Among 13 crystals that contain nickel, we seek one whose shear modulus is 65.41 GPa, within 1.00 GPa. Calculations with EAM in LAMMPS check the candidates one at a time.

Past calculations have worked out the volume per atom for each of these crystals. The table below collects them.

| candidate | structure | volume per atom (Å³) |
|---|---|---|
| Fe2Ni2Pt | R-3m | 11.746 |
| Fe5Ni4Pt3 | Pm | 11.671 |
| Co3NiPt | P3m1 | 12.723 |
| Co5NiCu2 | P4/mmm | 11.272 |
| Fe2Co2NiPd | P4/mmm | 11.901 |
| Fe5Ni4Pt | Pmmm | 11.541 |
| CoNi4 | C2/m | 10.950 |
| FeNiPt2 | P3m1 | 12.919 |
| AlNiCu2 | P3m1 | 12.605 |
| CoNiPt | P3m1 | 12.212 |
| FeNi4Pd2 | C2/m | 12.266 |
| FeCoNi2 | Pmma | 11.151 |
| Fe4Co2NiPd | Pmma | 11.959 |

Earlier results for crystals that contain nickel show a pattern. Those with a larger volume per atom mostly have a lower shear modulus. This guides the choice of the next candidate.

For Fe2Ni2Pt, the first candidate, the shear modulus is 47.92 GPa. To bring the value up, we need a smaller volume per atom. CoNi4 has 10.950 Å³ and gives 80.82 GPa. A straight line through the last two results puts the target at a volume per atom of about 11.323 Å³. Of the crystals left, Co5NiCu2 comes closest, at 11.272 Å³. It gives 64.87 GPa. This crystal is the one that was sought, and the search stops.